This entry looks for an ionisation energy of 6.11 eV, to within 0.05 eV, among 15 films that contain tellurium, calculating one candidate at a time with rSCAN in VASP 6.6.1. Structures were relaxed beforehand with PBEsol. Earlier calculations already give the band gap of every candidate, listed below.

<table>
<tr><th>candidate</th><th>crystal structure</th><th>film</th><th>band gap (eV)</th></tr>
<tr><td>Hg3Te2Se(100)</td><td>I-4m2</td><td>4.5 Å</td><td>1.2</td></tr>
<tr><td>GeSnSb2Te3Se2(010)</td><td>Cm</td><td>5.9 Å</td><td>0.8</td></tr>
<tr><td>Ge4SnTe3Se2(010)</td><td>Cm</td><td>4.1 Å</td><td>0.8</td></tr>
<tr><td>Sn2PbTe2Se(11-20)</td><td>P3m1</td><td>8.8 Å</td><td>0.8</td></tr>
<tr><td>Sb4Te3Se3(010)</td><td>C2/m</td><td>8.3 Å</td><td>1.0</td></tr>
<tr><td>Mg4TeS3(11-20)</td><td>P3m1</td><td>4.2 Å</td><td>3.0</td></tr>
<tr><td>Ge5Te3S2(010)</td><td>Cm</td><td>8.0 Å</td><td>0.9</td></tr>
<tr><td>Ge2SnTe2Se(11-20)</td><td>P3m1</td><td>6.3 Å</td><td>0.5</td></tr>
<tr><td>InTlTe2(101)</td><td>I4/mcm</td><td>10.8 Å</td><td>0.8</td></tr>
<tr><td>HgPb3Te3Se(010)</td><td>Amm2</td><td>12.1 Å</td><td>1.1</td></tr>
<tr><td>Zn2TeS(11-20)</td><td>P3m1</td><td>8.1 Å</td><td>2.5</td></tr>
<tr><td>SnTe(001)</td><td>rock salt</td><td>6.3 Å</td><td>0.7</td></tr>
<tr><td>CdHgTeS(11-20)</td><td>–</td><td>8 Å, Te at the surface</td><td>1.8</td></tr>
<tr><td>Pb5Te2Se3(110)</td><td>C2/m</td><td>8.3 Å</td><td>1.2</td></tr>
<tr><td>CsInTe3(010)</td><td>P2_1/c</td><td>19.9 Å</td><td>1.4</td></tr>
</table>

Guiding the choice: in earlier results for films that contain tellurium, those with a larger band gap mostly had a higher ionisation energy. First candidate: InTlTe2(101), with an ionisation energy of 4.88 eV. Too low. Next is Zn2TeS(11-20), which has a larger band gap (2.5 eV), giving 5.76 eV. The result lies below the target, so the search moves to a larger band gap. Mg4TeS3(11-20), at 3.0 eV, gives 6.08 eV. Close enough to 6.11 eV. This crystal is the one, found after three runs.